I searched 10 crystals that contain tellurium for one with a band gap of 1.35 eV, allowing 0.10 eV either way. The band gap of each candidate came from a separate PBE calculation in GPAW. For the crystal structures, a relaxation with another method, PBEsol, was done first. What we did know from the start is the mean atomic mass of each crystal:

```
candidate,mean atomic mass (u)
CeTeO (half-Heusler),94.57
Zn4Be2TeSe3S2 (Cm),59.01
Li4TeSeO8 (Amm2),25.88
Al2Ga2CdHgTe8 (C2),109.09
Pt6Te5S (Cm),153.38
Cu3Te2 (P4mm),89.17
BaPd2TeC (P4mm),97.96
Sr2MgTeO6 (C2/m),42.31
ZnCdTe2 (I-42d),108.25
Mg5Zn3TeSeS6 (Cm),44.79
```

Among crystals that contain tellurium, a higher mean atomic mass has mostly gone with a smaller band gap in earlier results. I used that to guide the choice.

The first candidate is Sr2MgTeO6, and its band gap comes out at 2.71 eV. This is more than the target, which points toward a higher mean atomic mass. CeTeO, with 94.57 u, gives 0.72 eV. Drawing a straight line through the last two points, the target should lie near a mean atomic mass of 78.03 u. The closest remaining candidate is Cu3Te2 at 89.17 u, which gives 0.00 eV. The result for Cu3Te2 moved away from the target, against the rule of thumb, so the mean atomic mass is not all that counts. The search goes on. Since the value falls short, the next candidate is Mg5Zn3TeSeS6, whose mean atomic mass of 44.79 u is lower. The result is 1.41 eV. That is close enough to 1.35 eV, so the search stops with this crystal.